## Finding the pressure that gives LaGaO3 (cubic perovskite) a chosen minimum optical phonon frequency

For LaGaO3 (cubic perovskite), we look for the pressure at which the minimum optical phonon frequency comes to 77 cm⁻¹, within 2 cm⁻¹. Each run is a calculation with MACE-MPA-0 in MACE 0.3.16. Calculations are available only at the following settings: 0, 2, 4 and 6 GPa.

A first run at 0 GPa yields 37 cm⁻¹.

Since the first run already sat at one end of the range of settings and its value was too low, the remaining candidates all lie on one side of it. Of these, 2 GPa comes next, and it gives 55 cm⁻¹.

A straight line through the last two runs reaches the target at about 4.4 GPa. The nearest available setting is 4 GPa, which gives 68 cm⁻¹.

If we draw a straight line through the last two results, it meets the target near 5.4 GPa. We run at 6 GPa, the closest setting available, and obtain 78 cm⁻¹.

The search therefore ends after four runs, since the result is within the tolerance.